### Adjusting the strain along [100] under uniaxial stress to reach a wanted volume per atom in Be2SeS (I-42d)

The task is to find the strain along [100] under uniaxial stress that brings the volume per atom of Be2SeS (I-42d) to 15.603 Å³, within 0.008 Å³. Each run is a calculation with PBEsol in VASP. Only the settings -0.8, 0, +0.8 and +1.6 % are available for the calculations.

Start with a run at 0 %. This gives 15.495 Å³.

The value so far is too low. We know that stretching a crystal usually gives it more volume. This tells us which side to search. The next setting is +1.6 %, and it gives 15.602 Å³.

The value matches the target within the tolerance. The search is complete after two runs.